The volume per atom of GaS (P-6m2) should come to 20.573 Å³, within 0.050 Å³. Runs with CHGNet 0.3.0+D3(BJ) in the chgnet package search for the biaxial strain in the (0001) plane that gives it. Settings are limited to -1.5, 0, +1.5 and +3 %.

First run at +1.5 %: 21.095 Å³. Stretching a crystal usually gives it more volume. With the current value too high, the next setting is -1.5 %, which yields 20.446 Å³. The target lies between the results at -1.5 % and +1.5 %, so the next run is at 0 %, between them: 20.685 Å³. No setting meets the target 20.573 Å³. The neighbouring settings -1.5 % and 0 % bracket it without either result falling within tolerance, and 0 % comes closest with 20.685 Å³. Linear interpolation between them puts the target near -0.7 %.